The question for WMo3S8 (Imm2) is at which biaxial strain in the (010) plane its effective hole mass reaches 0.703 mₑ, within 0.005 mₑ. We are answering it with vdW-DF-C09 calculations in SIESTA 5.4.2. Before these calculations, we relaxed all structures with PBE+D3(BJ). For now, the set of settings we can run is limited to -1, -0.5, 0, +0.5 and +1 %.

We started at +0.5 % and got 0.666 mₑ. Since the value is too low and one run can't show the direction, we checked +1 % as well, which gives 0.632 mₑ. From the last two points, a straight line hits the target at roughly -0.04 %. The closest setting on offer is 0 %, with a result of 0.684 mₑ. Following a straight line through the last two runs, the target should be near -0.37 %. At -0.5 %, the nearest setting available, we get 0.701 mₑ. This meets the target of 0.703 mₑ within the tolerance, and the search is finished.